# Which of the crystals that contain arsenic reaches the wanted bulk modulus

We searched 8 crystals that contain arsenic for one with a bulk modulus of 65.51 GPa, to within 0.60 GPa. Candidates were calculated one after the other with LDA in CP2K 2026.2. The table below gives the volume per atom for each candidate, as obtained in earlier calculations.

```
candidate      structure  volume per atom (Å³)
Al2GaAs2P          I-4m2                 21.48
CdSiAs2            I-42d                 23.22
Al2GaInSb2As2         Pm                 26.40
Ga3InSb3As            Cm                 27.71
Ga3SbAs2            P3m1                 24.07
AlIn2AsP2          I-4m2                 23.94
InSbAsN             P3m1                 22.08
AlInAs2            P-4m2                 24.78
```

The choice is guided by earlier results for crystals that contain arsenic: those with a larger volume per atom mostly have a lower bulk modulus.

Starting with Al2GaAs2P, we obtain a bulk modulus of 78.87 GPa. This is too high, so the next candidate should have a larger volume per atom. We chose Ga3SbAs2, with a volume per atom of 24.07 Å³, which gives 65.67 GPa. That matches the target of 65.51 GPa, so this is the crystal sought, found after two runs.